### Tuning the minimum direct gap of NaN3 (R-3m) by biaxial strain in the (0001) plane

To see at which biaxial strain in the (0001) plane NaN3 (R-3m) attains a minimum direct gap of 4.471 eV, within 0.006 eV, we run a sequence of calculations with PBEsol in VASP. It is worth stating the constraint explicitly: the only settings available for runs are -1.6, -0.8, 0, +0.8 and +1.6 %.

We begin at 0 % and obtain 4.422 eV.

The result lies below the target, and one run alone does not tell us the direction. At -1.6 % we get 4.362 eV.

Treating the last two runs as lying on a straight line, the target falls at about +1.31 %. At +1.6 %, the nearest available setting, we find 4.474 eV.

With this the target of 4.471 eV is reached within the tolerance, and the search ends after three runs.